Finding the biaxial strain in the (001) plane at which NbRuPb2O6 (P4/mmm) reaches a target strain normal to the plane

At which biaxial strain in the (001) plane does the strain normal to the plane of NbRuPb2O6 (P4/mmm) come to 1.0 %, within 0.2 %? This was determined from MACE-MPA-0 calculations in MACE. Within this study, runs can be made at -2, -1, +1 and +2 % and at no other setting.

We started at -2 %, which gives 2.1 %. At this stage the result was too high. It is known that a crystal that is stretched in a plane usually gets thinner across it, so -1 % was chosen next, giving 1.0 %. Since this result is within the tolerance, no further runs were needed. In total, the search took two runs.